For WMoTe3S (P3m1), the biaxial strain in the (0001) plane is to be found at which the mean nearest-neighbour distance equals 2.651 Å to within 0.001 Å. The question is answered by calculations with rev-vdW-DF2, using VASP 6.6.1. No settings other than -2.4, -1.2, 0, +1.2 and +2.4 % were considered in the calculations.

First, a run at -1.2 % is performed, giving 2.629 Å. The next run used +1.2 %, which gave 2.644 Å. This setting was chosen on the side indicated by physics, since stretching a crystal usually moves its atoms apart and the preceding value was too low. A linear estimate through the last two results gives about +2.3 %. The closest available setting, +2.4 %, is used next and yields 2.651 Å. This value lies within the tolerance, so the search was concluded after three runs.